**Crystals of three elements: search for a set electronic permittivity**

Among 15 crystals of three elements, a crystal with an electronic permittivity of 2.090, within 0.200, was sought. Candidates were calculated one after another with r2SCAN in the unnamed plane-wave code. Before these calculations, all structures had been relaxed using PBE. The band gap of each candidate was known from earlier calculations and is listed in the table below.

| candidate | band gap (eV) |
|---|---|
| Si2GeN4 (Pm) | 4.009 |
| YGa5N6 (P3m1) | 1.885 |
| AlB5N6 (P31m) | 5.733 |
| Cs2SnF6 (P-3m1) | 6.227 |
| ZrSi5N8 (I-4) | 3.792 |
| Ge2SiN4 (R3m) | 2.357 |
| ScGa2N3 (P6_3mc) | 2.473 |
| KInF4 (I-4m2) | 4.719 |
| K4ZnP2 (R-3m) | 1.274 |
| Sc3Ga2N5 (C2/m) | 1.553 |
| AlGa5N6 (P3m1) | 2.388 |
| HfSi5N8 (I-4) | 3.879 |
| MgRh2O4 (spinel) | 1.545 |
| Ga2CdS4 (I-4) | 2.571 |
| GaAlN2 (P3m1) | 2.880 |

For crystals of three elements, earlier results showed that the electronic permittivity was mostly lower where the band gap was larger. The search made use of this.

The first candidate was YGa5N6, with an electronic permittivity of 6.059.

This was too high, so a crystal with a larger band gap came next: Cs2SnF6, with 6.227 eV. It gave 2.124.

This crystal was the one sought, and no further candidates were examined.